The question is which biaxial strain in the (10-10) plane brings the band gap of CdZnS2 (P3m1) to 1.18 eV, within 0.02 eV. Calculations with vdW-DF-C09 in SIESTA answer it. The available settings are 0, +1, +2 and +3 %. No others can be run.

At 0 %, the first result is 1.35 eV. The first setting lay at the edge of the range. The resulting value was too high. The search could only continue in one direction. It continued with +1 %. The value there is 1.24 eV. Fitting a straight line to the last two points puts the target at about +1.5 %. The run at +2 %, the nearest option, gives 1.14 eV. Settings +1 % and +2 % are neighbours. Their results enclose 1.18 eV. Neither is within the tolerance. The nearest result belongs to +2 %: 1.14 eV. A linear estimate gives about +1.6 %.